The effective hole mass of 11 crystals of space group I-4m2 is calculated one candidate at a time, with r2SCAN in VASP 6.6.1, until one reaches 1.6 mₑ within 0.1 mₑ. The structures used here were relaxed with PBEsol in advance. Earlier calculations give the minimum direct gap for each candidate, as follows.

```
candidate   minimum direct gap (eV)
ZrSi2GeO8                      2.17
ZrHfSi2O8                      5.73
Zn2HgSe2S                      0.90
LaV2BiO8                       3.58
ZrHfSi2S8                      2.19
AlIn2Sb2P                      0.66
ZrHf2SiO8                      4.90
Zn5TeS4                        1.75
Al2GaAsP2                      2.05
MgHg2S3                        0.90
ZrHfSi2Se8                     1.30
```

For crystals of space group I-4m2, earlier results link a larger minimum direct gap to a larger effective hole mass in most cases. The choice follows this rule.

For ZrHf2SiO8, the first candidate, the effective hole mass is 2.8 mₑ.

The value lies above the target, so ZrHfSi2S8 is chosen for its smaller minimum direct gap, 2.19 eV. It yields 1.0 mₑ.

Drawing a straight line through the two most recent results points to a minimum direct gap of roughly 3.09 eV. Among the candidates left, LaV2BiO8 lies closest, at 3.58 eV, and its calculation returned 1.6 mₑ.

The result is within the tolerance. This crystal is the one sought, found after three runs.